This search fixes the pressure for which ZnGeB4 (Pmmm) reaches a lattice parameter c of 5.254 Å, give or take 0.004 Å. Calculations: r2SCAN, VASP. The only settings we can calculate are 0, 3, 6 and 9 GPa.

We start at 0 GPa and get 5.308 Å.

The current value is too high. Because pressure usually shortens the lattice parameters, the search continues with 3 GPa and gets 5.280 Å.

Drawing a straight line through the last two points puts the target near 5.8 GPa. At 6 GPa, the nearest option, we obtain 5.252 Å.

This meets the target of 5.254 Å, so no further runs are needed.

All runs so far appear here in order:

```
pressure (GPa)  c (Å)
0               5.308
3               5.280
6               5.252
```